For MgF2 (rutile), the pressure is sought at which the lattice parameter c equals 3.041 Å within 0.003 Å. The search uses PET-OMAD-S as implemented in UPET. Calculations can be run only at the following settings: 0, 3, 6 and 9 GPa.

Run one is made at 0 GPa and gives 3.063 Å. The value so far is too high. Since pressure usually shortens the lattice parameters, the next setting lies on the side this indicates, and 3 GPa gives 3.039 Å. This falls within tolerance, so the search is complete after two runs. If the runs are interpolated, 3.041 Å itself would be reached at about 2.75 GPa.